Which of 14 crystals that contain aluminium has a band gap of 2.3 eV, within 0.2 eV? We calculate the band gap with PBE0@PBE in GPAW, one candidate at a time. For the geometry, we relied on structures that had already been relaxed with PBE.

Here is the mean atomic mass of each candidate, known before the search begins.

```
candidate,structure,mean atomic mass (u)
Al2Ga3As4P,Cm,59.38
LuAlSe3,C2/m,87.77
Y5Al3O12,P-1,35.87
InAlSb2,P3m1,96.33
Al3InO6,R3,29.18
Al2CdTe4,I-4,96.68
AlBAs2,P-4m2,46.91
LiHf2AlO6,Pmm2,48.69
Al6GaBN8,P-42m,22.16
AlH3O3,P2_12_12_1,11.14
MgAlInO4,R3m,32.87
NbAlO4,P-4m2,30.65
Al5Ga2InN8,P-42m,31.33
AlIn2As2P,Cm,72.91
```

We can use what earlier results tell us about crystals that contain aluminium. In these, the ones with a higher mean atomic mass mostly have a smaller band gap, and this steers the search.

Our first calculation is for Al3InO6, with a result of 5.9 eV.

The result is above the target. We therefore move to a higher mean atomic mass and try AlIn2As2P (72.91 u), which gives 1.7 eV.

A straight line through the last two results puts the target at a mean atomic mass of about 66.66 u. Of the candidates left, Al2Ga3As4P comes nearest (59.38 u), and it gives 2.4 eV.

So this crystal is the one we were searching for, and we can stop here.